Which of 10 films that contain nickel comes to a maximum atomic spin moment of 1.569 μB, within 0.090 μB, was determined through successive vdW-DF-cx calculations in SIESTA, one candidate per run. The crystal structures used in these calculations had previously been relaxed with PBEsol.

The table below lists the candidates together with their density of states near the Fermi level, taken from earlier calculations.

```
candidate       crystal structure                    film  DOS within 0.2 eV of the Fermi level (states/eV per atom)
Fe5CoNi2(010)                Cmm2                   5.8 Å                                                       1.01
NiPt(11-20)               WC type                   9.4 Å                                                       1.65
NiCu(001)                    C2/m                  17.0 Å                                                       1.23
Fe3Ni5Cu2(110)                  –  9 Å, Cu at the surface                                                       0.76
CoNiRu(010)                  Pmm2                  12.5 Å                                                       1.44
Ni5Pd(001)                   P2/m                  12.2 Å                                                       1.77
FeNi(100)                  P4/nmm                   4.9 Å                                                       1.37
FeNiB(010)                   Ima2                   5.0 Å                                                       0.88
Fe3Ni5Ru2(110)                  –  9 Å, Ru at the surface                                                       1.49
Fe3Co2Ni5(110)                  –  9 Å, Co at the surface                                                       1.03
```

For films that contain nickel, earlier calculations indicate that the maximum atomic spin moment is mostly smaller where the density of states near the Fermi level is higher. The search made use of this.

A calculation for Fe3Ni5Cu2(110), the first candidate, yields 2.582 μB. The result lies above the target, and the search moves to a higher density of states near the Fermi level. For Fe3Co2Ni5(110) (1.03 states/eV per atom) the calculation yields 2.580 μB. Too high a value calls for a higher density of states near the Fermi level, so CoNiRu(010), with 1.44 states/eV per atom, follows and gives 1.594 μB. This crystal is therefore the one that was sought, and the search ended there.